For TaVTe8 (P422), we seek the share of Te replaced by Se that brings the lattice parameter a to 6.326 Å, allowing a deviation of 0.040 Å. The values come from UPET 0.3.1 calculations with PET-OMat-S. Calculations are available at 0, 37.5, 50, 87.5 and 100 % and at no other settings.

We begin at 37.5 %, where the calculation yields 6.388 Å. Because one result cannot indicate the direction, and this one lies above the target, a second point at 87.5 % is calculated. It comes out at 6.031 Å. Fitting a straight line to the last two runs gives an estimate of about 46 % for the target. With 50 % as the nearest available setting, the result is 6.299 Å. The target of 6.326 Å is thereby met within the tolerance, after three runs in all.